Screening crystals that contain zirconium for a target density

I want to find, among 9 crystals that contain zirconium, one with a density of 8.74 g/cm³, within 0.20 g/cm³. I compute the candidates one after another with WC in GPAW. For every candidate I already have the mean atomic mass:

| candidate | structure | mean atomic mass (u) |
|---|---|---|
| Sr2ZrTiO6 | Fm-3m | 41.0 |
| Ba2ZrPbO6 | Fm-3m | 66.9 |
| ZrHg3 | Cu3Au type | 173.2 |
| Sr2ZrTiO6 | I4/m | 41.0 |
| ZrInN2 | P4/mmm | 58.5 |
| Zr2NiPt | P4/mmm | 109.1 |
| Zr3N4 | Fd-3m | 47.1 |
| Zr2TiZn | P4/mmm | 73.9 |
| ZrRh | CsCl type | 97.1 |

Earlier results for crystals that contain zirconium show that those with a higher mean atomic mass mostly have a higher density. I use this to guide the choice of the next candidate.

The first candidate is Sr2ZrTiO6 (Fm-3m), which gives 5.29 g/cm³. Since the result falls short of the target, I choose ZrRh, with a higher mean atomic mass of 97.1 u. It yields 9.29 g/cm³. Linear estimate from the last two results: the target at a mean atomic mass near 89.4 u. The closest remaining candidate is Zr2TiZn, with 73.9 u, and it yields 6.51 g/cm³. Search closed without a match. From the results so far and the rule that guided the search, the wanted crystal should have a mean atomic mass between 73.9 u and 97.1 u, but none of the untried candidates falls in that range. The closest result was that of ZrRh, at 9.29 g/cm³.